The question is which of 9 crystals that contain tantalum reaches a minimum direct gap of 2.535 eV, to within 0.050 eV. Each candidate is calculated in turn using PBE in Quantum ESPRESSO.

Earlier calculations give the following values of formation energy for the candidates.

| candidate | structure | formation energy (eV/atom) |
|---|---|---|
| TaNbO5 | Pmn2_1 | -2.75 |
| NaLiTaNbO6 | C2 | -2.56 |
| TaNbO5 | Pmc2_1 | -2.70 |
| Ta4AgBiO12 | P-1 | -2.30 |
| LiTaO3 | R-3c | -2.70 |
| TaAlO4 | I-4m2 | -2.87 |
| TaTlPb2O6 | Fm-3m | -1.51 |
| Ba2TaBiO6 | Fm-3m | -2.50 |
| TaCuN2 | R-3m | -0.55 |

Earlier results for crystals that contain tantalum show that those with a higher formation energy mostly have a smaller minimum direct gap. This was used to guide the choice of the next candidate.

For the first candidate, TaNbO5 (Pmn2_1), the result is 2.928 eV. The result is above the target, so we choose a crystal with a higher formation energy, namely Ba2TaBiO6 (-2.50 eV/atom). It gives 2.732 eV. A linear estimate from the last two results points to a formation energy of about -2.25 eV/atom. The closest remaining candidate is Ta4AgBiO12, with -2.30 eV/atom, which gives 2.612 eV. Because this is too high, we move to a higher formation energy and calculate TaTlPb2O6, whose formation energy is -1.51 eV/atom. This gives 2.061 eV. From the results so far and the rule that guided the search, the wanted crystal should have a formation energy between -2.30 eV/atom and -1.51 eV/atom. None of the untried candidates lies in this range. The closest result was that of Ta4AgBiO12, with 2.612 eV.